## Finding a target longitudinal speed of sound among crystals of space group R3m

Target: a longitudinal speed of sound of 3.033 km/s, tolerance 0.200 km/s, among 17 crystals of space group R3m. The calculations use MACE-MPA-0 in MACE and treat one candidate at a time. The mean atomic mass of every candidate is already known:

```
candidate     mean atomic mass (u)
CuAg3SO                         73
Ge2SnPb                        118
VWC2                            65
HfMoCN                          75
TiNb2Co7Mo3                     72
Zn6CdTe5Se2                     93
TaNb2VC4                        58
ZrCoSi2Ge2                      59
ScAlGa2N4                       33
AlCuO2                          31
CaZnO2                          34
TiGe2SnO6                       41
Al4AsP3                         34
Al3In2Sb2As3                    78
Hg5Se2S3                       126
Ga5As2P2N                       57
Al2Ga3SbP4                      51
```

In crystals of space group R3m, a higher mean atomic mass usually comes with a lower longitudinal speed of sound, according to earlier results. The search relies on this.

The candidate VWC2 goes first and gives 5.096 km/s. That is too high, so the next candidate has a higher mean atomic mass: Ge2SnPb, at 118 u. It gives 2.941 km/s. This crystal meets the target of 3.033 km/s. The search ends after two runs.